**Searching among crystals of space group P-6m2 for a chosen maximum zone-centre phonon frequency without LO shift**

This search runs through 11 crystals of space group P-6m2, one calculation at a time, until one has a maximum zone-centre phonon frequency without LO shift of 282.2 cm⁻¹, within 20.0 cm⁻¹. All calculations use MACE-MPA-0 in MACE. Previous calculations have established the bulk modulus of every candidate. These values are collected in the following table.

\begin{tabular}{lr}
\hline
candidate & bulk modulus (GPa) \\
\hline
Ni3Ag3Sn2 & 99.9 \\
TaCrC2 & 168.1 \\
Zr2HfTaN4 & 276.6 \\
Mn6CoMo & 145.1 \\
TaV2N3 & 254.0 \\
Sc2GaInSe6 & 55.1 \\
Ca3BiAs2P & 36.1 \\
Ge3Pb & 47.5 \\
TiNbAlC & 150.7 \\
Au2SnBi & 67.5 \\
VMo2N3 & 369.6 \\
\hline
\end{tabular}

In earlier results for crystals of space group P-6m2, the bulk modulus and the maximum zone-centre phonon frequency without LO shift have mostly risen together, so that a higher bulk modulus meant a higher maximum zone-centre phonon frequency without LO shift. The search follows this trend.

The first candidate is TiNbAlC, whose maximum zone-centre phonon frequency without LO shift comes out at 572.5 cm⁻¹.

The result is above the target. Turning to a crystal with a lower bulk modulus, we pick Ca3BiAs2P (36.1 GPa) and get 278.9 cm⁻¹.

With this, the target of 282.2 cm⁻¹ is met within the tolerance, and the search among the crystals is over.